# A crystal with a chosen maximum zone-centre phonon frequency without LO shift among crystals of space group Pmm2 that contain arsenic

There are 12 crystals of space group Pmm2 that contain arsenic to choose from. We want one with a maximum zone-centre phonon frequency without LO shift of 540.65 cm⁻¹, give or take 8.00 cm⁻¹. We calculate one candidate at a time with PBE in VASP.

Below is the bulk modulus of each candidate. These numbers are from earlier calculations.

```
candidate  bulk modulus (GPa)
Ca3SbAs                    28
CaMgAsI                    24
CaCdAsI                    19
InTlAsP                    47
GaTlAsP                    53
AlTlAsP                    56
AlInBiAs                   43
CaCdAsBr                   17
GaInAsN                    81
GaBSbAs                    73
AlGaBiAs                   48
Ga4SbAsP2                  63
```

For crystals of space group Pmm2 that contain arsenic, earlier results show that the bulk modulus and the maximum zone-centre phonon frequency without LO shift mostly rise together. So a higher bulk modulus points to a higher maximum zone-centre phonon frequency without LO shift. I chose candidates with this in mind.

We start with AlTlAsP. The result is 381.78 cm⁻¹.

The value is too low, so the next crystal needs a higher bulk modulus. We try GaBSbAs (73 GPa) and get 545.55 cm⁻¹.

This is within the tolerance. So this crystal is the one, found after two runs.